Picking a crystal from crystals that contain gallium by its band gap

We search 10 crystals that contain gallium for a band gap of 3.068 eV, within 0.100 eV, running LDA in GPAW 26.7.0 for one candidate at a time. The geometries were taken from an earlier relaxation with PBE.

The mean atomic mass of each candidate is already known and listed below:

<table>
<tr><th>candidate</th><th>mean atomic mass (u)</th></tr>
<tr><td>CaLiGaF6 (P-31c)</td><td>25.64</td></tr>
<tr><td>Ga2In3As2P3 (Cm)</td><td>72.67</td></tr>
<tr><td>LiGaO2 (P4_12_12)</td><td>27.17</td></tr>
<tr><td>AlGaIn2P4 (Pmm2)</td><td>56.28</td></tr>
<tr><td>Al6Ga2SbP7 (Cm)</td><td>39.99</td></tr>
<tr><td>Al5GaSbP5 (Cm)</td><td>40.11</td></tr>
<tr><td>GaInP2 (Pmc2_1)</td><td>61.62</td></tr>
<tr><td>Ga3In3SbAs4P (Pm)</td><td>83.84</td></tr>
<tr><td>AlGa2In2As2P3 (Cm)</td><td>63.88</td></tr>
<tr><td>GaIn3S6 (R3)</td><td>60.65</td></tr>
</table>

Earlier results for crystals that contain gallium point to a trend. A higher mean atomic mass mostly comes with a smaller band gap, so we pick candidates accordingly. The calculation for AlGa2In2As2P3, our first candidate, gives a band gap of 0.475 eV. Because the result is too low, Al6Ga2SbP7 is calculated next. Its mean atomic mass of 39.99 u is lower, and it yields 0.498 eV. That's too low, so next is a crystal with a lower mean atomic mass: CaLiGaF6, at 25.64 u. It gives 6.074 eV. Drawing a straight line through the two latest results gives a mean atomic mass of about 33.38 u. We take LiGaO2, at 27.17 u the closest of those left, and get 3.108 eV. That matches the target within the tolerance. This crystal is the one we were looking for.